Among 13 crystals with the cubic Laves structure, we are looking for one whose density is 8.043 g/cm³, to within 0.300 g/cm³. Each candidate is calculated in turn with MACE-MPA-0 in MACE. The following table gives the known mean atomic mass for every candidate.

\begin{tabular}{lr}
\hline
candidate & mean atomic mass (u) \\
\hline
ZrMo2 & 94.37 \\
CaPd2 & 84.31 \\
TaCo2 & 99.61 \\
YIr2 & 157.78 \\
AlCo2 & 48.28 \\
SrIr2 & 157.35 \\
ScIr2 & 143.13 \\
NaAu2 & 138.98 \\
LaNi2 & 85.43 \\
CdAg2 & 109.38 \\
Mg2Zr & 46.61 \\
LaIr2 & 174.45 \\
NbZn2 & 74.56 \\
\hline
\end{tabular}

Earlier results show that, for crystals with the cubic Laves structure, the density is mostly higher where the mean atomic mass is higher. This is the rule we use to pick candidates.

The search opens with LaIr2, whose calculated density is 14.925 g/cm³. The result is above the target. We therefore move to a lower mean atomic mass and try ZrMo2 (94.37 u), which gives 8.549 g/cm³. A straight line through the last two results puts the target at a mean atomic mass of about 88.01 u. Of the candidates left, LaNi2 comes nearest (85.43 u), and it gives 8.566 g/cm³. The result for LaNi2 moved away from the target, against the rule of thumb, so mean atomic mass is not all that matters. The search goes on. We are too high, which points to a crystal with a lower mean atomic mass. With 74.56 u, NbZn2 fits, and it gives 8.158 g/cm³. So this crystal is the one we were searching for, and we can stop here.